Calculations with PET-OMat-S in UPET tell us at which biaxial strain in the (100) plane the density of MnFePt6 (P4/mmm) equals 17.59 g/cm³ within 0.02 g/cm³. Only the settings -1.6, -0.8, 0, +0.8 and +1.6 % are available for a run, and the search stays within them.

A first run at +1.6 % returns 17.49 g/cm³.

The current result is too low. Since stretching a crystal usually lowers its density, the next run moves to 0 %, which gives 17.71 g/cm³.

A linear estimate gives about +0.87 %. Since +0.8 % is the nearest available setting, we run it and get 17.60 g/cm³.

This lies within the tolerance, so the search stops after three runs.